Target: a volume per atom of 30.30 Å³ for Ge2Sb2Te5 (P-3m1), within 0.03 Å³. Setting varied: strain along [0001] under uniaxial stress. Each run is calculated with r2SCAN+rVV10 in the unnamed code. Runs are available only at the following settings: -0.75, 0, +0.75 and +1.5 %.

The search starts at 0 %, where the result is 30.24 Å³.

The current value is too low. Since stretching a crystal usually gives it more volume, the next run uses +1.5 %, which gives 30.53 Å³.

Since the runs at 0 % and +1.5 % bracket the target, the next run is placed at +0.75 %. The result is 30.38 Å³.

Between 0 % and +0.75 % the result passes the target of 30.30 Å³, but both values stay outside the tolerance and no further setting is available. The best result is 30.24 Å³, at 0 %. A straight line through the two results reaches the target at about +0.32 %.